**Setting the mean nearest-neighbour distance of Al4C3 (R-3m) by varying the biaxial strain in the (11-20) plane**

We search for the biaxial strain in the (11-20) plane at which the mean nearest-neighbour distance of Al4C3 (R-3m) equals 1.9809 Å within 0.0020 Å, using PBEsol in VASP 6.6.1. Runs can only be done at 0, +1.5, +3 and +4.5 %. Nothing in between is available.

A first run at +4.5 % gives a value of 2.0071 Å. We know that stretching a crystal usually moves its atoms apart. With the value so far too high, the next setting to try is +3 %. It gives 1.9950 Å.

A straight line through the last two runs reaches the target at about +1.3 %. The nearest available setting is +1.5 %, which gives 1.9804 Å. The target of 1.9809 Å is met within the tolerance, and the search finishes after three runs.